We want the strain along [100] under uniaxial stress at which Cs2TaAgS4 (Fddd) has a density of 4.348 g/cm³, give or take 0.005 g/cm³. The runs below use AM05 in SIESTA 5.4.2. Only the following settings are available for the runs: -1.5, 0, +1.5 and +3 %.

The first run, at 0 %, gives 4.316 g/cm³.

At this point the result is too low. The physics helps here: stretching a crystal usually lowers its density. So −1.5 % is the sensible next step, and it returns 4.346 g/cm³. That is within the tolerance, so the search stops here.